Tuning the phonon-limited hole mobility at 300 K along the stress of SiC (zinc blende) by strain along [110] under uniaxial stress

The phonon-limited hole mobility at 300 K along the stress of SiC (zinc blende) should come to 807.1 cm²/(V s), within 10.0 cm²/(V s). I search over the strain along [110] under uniaxial stress, with PBEsol in Quantum ESPRESSO 7.5. Mobilities combine HSE06 bands (VASP) with GGA electron–phonon couplings (Quantum ESPRESSO). The available settings are -2.4, -1.6, -0.8 and 0 %, and nothing in between.

I begin with 0 % and get 168.7 cm²/(V s). I started at one end of the available settings and the value was too low. Every remaining setting lies on one side. With -1.6 % the value is 766.5 cm²/(V s).

Closer, not there yet. I continue to -2.4 % and get 800.2 cm²/(V s). That meets the target: -2.4 %, with 800.2 cm²/(V s).